**Biaxial strain in the (010) plane as a means of setting the band gap of NaLi2F3 (P2/m)**

The aim is to find the biaxial strain in the (010) plane at which NaLi2F3 (P2/m) has a band gap of 7.428 eV, to within 0.010 eV. Calculations were carried out with LDA in FLEUR MaX-R8.1. The geometries were taken from an earlier relaxation performed with PBEsol. The setting may take the values -1, -0.5, 0, +0.5 and +1 % and no others.

At 0 %, the initial calculation yields 7.361 eV. This is below the target. Since a single run does not show which direction to take, a second run is made at -0.5 %, giving 7.403 eV.

A linear estimate from the last two results places the target near -0.80 %, so the next run is made at -1 %, yielding 7.434 eV. As this lies within the tolerance around the target value, 7.428 eV, the search stops here after three runs.